The biaxial strain in the (100) plane at which TaW3O8 (Pmmm) attains a chosen volume per atom

Using UPET with PET-OMAD-S, we looked for the biaxial strain in the (100) plane at which TaW3O8 (Pmmm) attains a volume per atom of 10.96 Å³, accepting results within 0.01 Å³. Runs are available at -2.25, -1.5, -0.75 and 0 % and at no other settings.

Our first calculation was done at 0 %. It yields 11.15 Å³. The value so far is too high. Since stretching a crystal usually gives it more volume, the next run moved to -0.75 %, which gave 11.05 Å³. The linear estimate based on the last two runs is about -1.43 %. Running at -1.5 %, the nearest setting on offer, gives 10.96 Å³. This is close enough to 10.96 Å³ to satisfy the tolerance, and the search stops at this point.

We list the complete sequence of runs below, from first to last.

```
strain (%)	volume per atom (Å³)
0	11.15
-0.75	11.05
-1.5	10.96
```